## Finding a target band gap among crystals of two elements

Candidates: 11 crystals of two elements. Target: a band gap of 5.7 eV, within 0.1 eV. Method PBE, code ABINIT, one candidate per run.

From earlier calculations, the volume per atom values are as follows.

| candidate | structure | volume per atom (Å³) |
|---|---|---|
| TiSi | Amm2 | 14.68 |
| GaSb | I-4m2 | 24.12 |
| SnTe | zinc blende | 47.09 |
| MoAs2 | fluorite | 19.24 |
| BaSi2 | CdI2 type | 25.76 |
| In2Te3 | Imm2 | 38.70 |
| YSi | Cmcm | 21.71 |
| GaN | rock salt | 9.73 |
| BN | Pnma | 6.79 |
| MgO | WC type | 10.02 |
| Al2O3 | P-3m1 | 11.95 |

Trend from earlier results, limited to crystals of two elements: larger volume per atom, mostly smaller band gap. Candidates are picked accordingly. First calculated: SnTe, at 0.3 eV. Since the value is below the target, a candidate with a smaller volume per atom follows: MgO, at 10.02 Å³. Result: 3.0 eV. The value is below the target, so BN comes next. Its volume per atom, 6.79 Å³, is smaller, and its result is 5.7 eV. This is the crystal sought, and the search ends.